The aim is to find, among 9 films that contain hafnium, one with a density of states near the Fermi level of 0.80 states/eV per atom, within a tolerance of 0.03 states/eV per atom. The calculations use PBEsol in GPAW and are done one candidate at a time. The table below lists the mean nearest-neighbour distance of each candidate, taken from earlier calculations.

| candidate | crystal structure | film | mean nearest-neighbour distance (Å) |
|---|---|---|---|
| Hf3Ge2(100) | P4/mbm | 3.6 Å | 2.74 |
| NaHfGa8(010) | C2/m | 6.7 Å | 2.68 |
| ZrHfAu4(100) | C2/m | 13.1 Å | 2.86 |
| HfSi(010) | Pnma | 3.8 Å | 2.57 |
| Hf3Sn3Se2O10(010) | – | 10 Å, Se at the surface | 2.11 |
| HfNb2B6(11-20) | – | 9 Å, Hf at the surface | 1.98 |
| Hf2Ge(101) | I4/mcm | 8.2 Å | 2.75 |
| HfTiSi2Ge2(100) | C2 | 4.3 Å | 2.50 |
| HfSi2(100) | Fddd | 5.0 Å | 2.51 |

Earlier results for films that contain hafnium show that those with a larger mean nearest-neighbour distance mostly have a higher density of states near the Fermi level. This guides the choice of the next candidate.

First we calculate HfSi(010), which gives 0.65 states/eV per atom. Since the value falls short of the target, NaHfGa8(010) was taken next because of its larger mean nearest-neighbour distance of 2.68 Å. The result is 0.47 states/eV per atom. Contrary to the rule of thumb, NaHfGa8(010) takes us further from the target. The mean nearest-neighbour distance clearly does not decide everything, and we carry on. Since the value falls short of the target, ZrHfAu4(100) was taken next because of its larger mean nearest-neighbour distance of 2.86 Å. The result is 0.82 states/eV per atom. So this is the crystal that was looked for, and no further candidates need to be checked.